Here, PBEsol calculations in Quantum ESPRESSO locate the pressure that gives RbF (rock salt) a heat capacity at 300 K of 24.52 J/(K·mol of atoms) to within 0.05 J/(K·mol of atoms). Runs are possible at 0, 1, 2 and 3 GPa only.

Starting at 0 GPa, the calculation gives 25.32 J/(K·mol of atoms). The first result, from a setting at the end of the range, lies above the target. The remaining settings all lie on one side, and the search picks 1 GPa from them. This run returns 24.90 J/(K·mol of atoms).

A straight line through the two latest results meets the target near 1.9 GPa. The closest available setting is 2 GPa, which gives 24.61 J/(K·mol of atoms). The direction is right, the step too small. The next run, at 3 GPa, gives 24.38 J/(K·mol of atoms). The search ends without a match. The results for 2 GPa and 3 GPa, two adjacent settings, enclose 24.52 J/(K·mol of atoms) but both miss the tolerance. Of the two, 2 GPa comes closest with 24.61 J/(K·mol of atoms). Interpolating linearly between them gives an estimate of about 2.4 GPa.